The question addressed here is which share of In replaced by Al gives InAs (zinc blende) a band gap of 1.166 eV, to within 0.070 eV. Runs are carried out with PBE in GPAW 26.7.0. Runs may be carried out at 0, 50, 75 and 100 %, and at no other settings.

At 0 %, the starting point, the result is 0.000 eV. Next is 50 %, which gives 0.502 eV. It was chosen because the first run, at an extreme of the range, gave a value below the target, so only one side of the range was left to search. The last step went the right way but not far enough, so the next run is at 75 %, further on. It gives 1.157 eV. With this the target of 1.166 eV is met to within tolerance, and no further runs are needed.

The table below gives each of the runs described above, in the order in which they were completed.

```
share replaced (%)	band gap (eV)
0	0.000
50	0.502
75	1.157
```